### Minimum direct gap of GaAl3N4 (Pm) as a function of biaxial strain in the (001) plane

Calculations with r2SCAN in GPAW 26.7.0 are used to find the biaxial strain in the (001) plane that gives GaAl3N4 (Pm) a minimum direct gap of 3.833 eV, with a tolerance of 0.020 eV. Structural relaxation had been carried out beforehand with PBEsol. Runs are available at 0, +0.75, +1.5 and +2.25 % and at no intermediate or further settings.

The first run, at +0.75 %, gives 4.149 eV.

Too high a value was obtained. With only one run the direction is unknown, so a second one is done at +2.25 %. It gives 3.846 eV. This meets the target within the tolerance. The search stops here, with two runs made in total.